Runs with r2SCAN+rVV10 in VASP are used to pin down the pressure at which the lattice parameter c of WS2 (P6_3/mmc) equals 11.737 Å, to within 0.040 Å. Worth bearing in mind that runs are limited to 0, 2, 4 and 6 GPa.

Starting at 0 GPa, the result is 12.477 Å. Current result too high. Physically, pressure usually shortens the lattice parameters. That points towards 4 GPa, which returns 11.919 Å. Drawing a straight line through the last two points puts the target near 5.3 GPa. We run the nearest available setting, 6 GPa, and get 11.757 Å. This meets the target of 11.737 Å to within the tolerance, and the search ends.